At which share of Bi replaced by Sn does the lattice parameter a of Bi5Sb3 (R3m) come to 8.9743 Å, within a tolerance of 0.0030 Å? To answer this, a series of PBE calculations was run in the unnamed plane-wave code. Calculations are available only at 0, 5, 10 and 20 %, so the answer can be given only in terms of these settings.

At 20 %, the initial run produces 8.9400 Å. The opening run used a setting at the limit of the range, and its value turned out to be too low. This left only one side of the range open, so the search moved on to 5 %, where the value was 8.9734 Å. With this value inside the tolerance, the search is complete, having taken two runs in total.